**A target minimum direct gap among crystals that contain sulfur**

Question: which of 10 crystals that contain sulfur has a minimum direct gap of 1.9 eV, within 0.1 eV? The minimum direct gap is calculated with PBEsol in CP2K, one candidate at a time. Relaxation of the structures was done first, with r2SCAN.

Already known for every candidate is its mean atomic mass:

```
candidate	structure	mean atomic mass (u)
ZrPtSn2S8	C2/m	65.02
CdHg5S6	P1	108.98
ZnCd3SeS3	Pm	72.22
CsFeS2	Immm	63.22
MgZn4S5	I-4m2	44.61
Na2SrGeS4	I-42m	41.81
Ag2SO4	Fddd	44.54
RbPt2S3	R-3m	95.30
CdSO4	Cmcm	34.74
AlAgSeS	I2_12_12_1	61.47
```

The choice uses a trend from earlier results for crystals that contain sulfur: where the mean atomic mass is higher, the minimum direct gap is mostly smaller.

The search starts with Na2SrGeS4, which gives 2.5 eV. The result is above the target. A higher mean atomic mass is needed, so AlAgSeS (61.47 u) comes next and gives 1.5 eV. To raise the result, the next crystal has a lower mean atomic mass: MgZn4S5, 44.61 u, giving 2.1 eV. All three runs are done, and none gives the wanted crystal. By the search rule and the results, its mean atomic mass should be between 44.61 u and 61.47 u, but no untried candidate falls there. The closest result was 2.1 eV, for MgZn4S5.